Which pressure gives CdPbS2 (P3m1) a minimum direct gap of 2.579 eV, within 0.004 eV, is the question here, and calculations with HSE06 in VASP 6.6.1 settle it. We take the geometries from an earlier relaxation with PBE. Only the settings 0, 0.5, 1, 1.5 and 2 GPa enter the calculations, so the answer must come from among them.

We begin at 0 GPa and obtain 2.647 eV.
With the first run at the edge of the range and its value too high, every remaining candidate lies on one side. The search turns to 1 GPa and obtains 2.590 eV.
The direction is right, but the step falls short. At 1.5 GPa, further along, we obtain 2.577 eV.
With this result inside the tolerance, the search concludes.